**How the pressure can be chosen to give NbSi4Ge2C3 (P3m1) a required change in volume per atom**

This section shows how the pressure needed for a change in volume per atom of -7.650 % in NbSi4Ge2C3 (P3m1) can be found by calculation. We accept a deviation of 0.300 % and use GFN1-xTB in tblite 0.8.0. In the present case, a calculation can be run at 3, 6, 9 and 12 GPa only.

At 3 GPa, the calculated value is -5.516 %. Since the first run sat at the edge of the available settings and its value was too high, the remaining settings all lie on one side. Of these, 6 GPa is tried next and gives -7.666 %. With this result the target is met within the tolerance. In total the search required two runs. Interpolation between the runs places the exact value of -7.650 % at about 5.98 GPa.